The question here is which of 8 films that contain scandium has an electron affinity of 2.34 eV, to within 0.04 eV. We calculate the electron affinity for one candidate at a time with PBE in SIESTA 5.4.2. Before these calculations, all structures had been relaxed using LDA. We already have the band gaps of all the candidates from earlier work:

```
candidate        crystal structure    film  band gap (eV)
ScAlO3(11-20)                  R3c   5.0 Å          4.056
ScAlN2(10-10)                 R-3m   3.5 Å          1.780
ScZnAlO4(11-20)                R3m   6.4 Å          3.421
Cs2NaScF6(110)               Fm-3m   6.1 Å          6.323
Sc2InN3(11-20)                P3m1   5.2 Å          1.051
ScInN2(110)                 P4/mmm   4.5 Å          0.184
ScInCdO4(11-20)                R3m   6.8 Å          1.741
Sc2AlIn3N6(010)               C2/m  14.3 Å          0.657
```

Earlier results for films that contain scandium show that those with a larger band gap mostly have a smaller electron affinity, which guides the choice. We start with ScInN2(110), which gives 3.43 eV. Too high, then, so we look for a larger band gap and pick ScZnAlO4(11-20) (3.421 eV). The result is 2.48 eV. The linear estimate from the last two results is a band gap of about 3.898 eV. The closest remaining candidate is ScAlO3(11-20), at 4.056 eV, which gives 2.34 eV. This is the crystal we were looking for, so the search ends here.